The task: find, among 12 crystals of space group P4/mmm that contain manganese, a crystal whose maximum zone-centre phonon frequency without LO shift equals 193 cm⁻¹ to within 20 cm⁻¹. MACE-MPA-0 calculations in MACE 0.3.16 handle one candidate at a time.

From earlier calculations we already know the mean nearest-neighbour distance of every candidate. The table collects these values.

| candidate | mean nearest-neighbour distance (Å) |
|---|---|
| MnCo2Ni2CuPt2 | 2.545 |
| Mn5Co3Pt2 | 2.561 |
| Mn3Zn2Al | 2.621 |
| Mn2ZnFeC | 2.074 |
| Mn2ReSnC | 2.161 |
| V2MnFe | 2.481 |
| LaMg2Mn | 2.976 |
| Ta2MnFe | 2.645 |
| MnFe2Co9 | 2.509 |
| MnCuAg2 | 2.754 |
| Nb2MnFe | 2.652 |
| Mn6Zn2BN | 2.074 |

Earlier results for crystals of space group P4/mmm that contain manganese show that those with a larger mean nearest-neighbour distance mostly have a lower maximum zone-centre phonon frequency without LO shift. We use this to guide the choice.

We start with Mn3Zn2Al, which gives 299 cm⁻¹. Too high, so we turn to a larger mean nearest-neighbour distance and pick Nb2MnFe (2.652 Å). The result is 256 cm⁻¹. The value lies above the target, so the next candidate has a larger mean nearest-neighbour distance: MnCuAg2 at 2.754 Å, giving 189 cm⁻¹. With this the target 193 cm⁻¹ is reached, and this crystal is our answer. The search uses three runs.